Among 12 crystals that contain sulfur, one with a minimum direct gap of 1.9 eV, within 0.1 eV, is to be found. Candidates are calculated one at a time with rSCAN in GPAW 26.7.0. The geometries used here come from an earlier relaxation with PBEsol.

The mean atomic mass of each candidate is already known and is listed below.

| candidate | mean atomic mass (u) |
|---|---|
| ZnS (P6_3mc) | 49 |
| Cd4TeSe2S (Pmm2) | 96 |
| Cd4SeS3 (P3m1) | 78 |
| ZnHg2SeS2 (I-4m2) | 102 |
| LiY3TeSeS3 (P-6) | 64 |
| GaInS2 (Pmn2_1) | 62 |
| MgHg2SeS2 (I-4m2) | 95 |
| GaInTeS (Pmn2_1) | 86 |
| Zn3SeS2 (P3m1) | 57 |
| Zn2SeS (P3m1) | 60 |
| In2S3 (R-3c) | 65 |
| Bi3AsS3 (R3m) | 114 |

Among crystals that contain sulfur, a higher mean atomic mass has mostly gone with a smaller minimum direct gap in earlier results. The choice is guided by this.

A first calculation, for Zn3SeS2, gives 2.2 eV.

The value lies above the target. A higher mean atomic mass is therefore sought, and LiY3TeSeS3, at 64 u, gives 1.9 eV.

The target of 1.9 eV is met by this crystal. The search is complete after two runs.